Finding the shear strain ε_xy that gives Sn (diamond) a chosen energy above the undeformed crystal

The aim is to set the shear strain ε_xy so that Sn (diamond) reaches an energy above the undeformed crystal of 1.5 meV/atom, to within 0.2 meV/atom. Calculations with PBE in the unnamed code are used for this. Runs are only possible at +0.29, +0.57, +0.86, +1.14, +1.43, +1.71 and +2 %.

The first run is at +0.57 %. It gives 0.4 meV/atom. The result so far is too low. Physics gives a guide here: the energy rises as the crystal is deformed further. Following it, we choose +0.86 % and obtain 0.9 meV/atom. The value moved towards the target but did not reach it. So we carry on to +1.43 %. It gives 2.4 meV/atom. Somewhere between +0.86 % and +1.43 % the target is reached. The next run, at +1.14 %, gives 1.5 meV/atom. This meets the target of 1.5 meV/atom. We stop here.